**Dependence of the density of Ti4Mo2CN (P-3m1) on pressure**

Calculations with PET-MAD-S 1.6, performed in UPET 0.3.1, were used to establish at which pressure the density of Ti4Mo2CN (P-3m1) came to 6.669 g/cm³ within a tolerance of 0.010 g/cm³. Runs were possible only at the following settings: 0, 2, 4 and 8 GPa.

Starting at 4 GPa, the calculation gave a value of 6.532 g/cm³. The current value was too low, and because pressure raises the density, the search turned to the side this implied. At 8 GPa the result was 6.663 g/cm³. The value was within the tolerance, so the search concluded after two runs.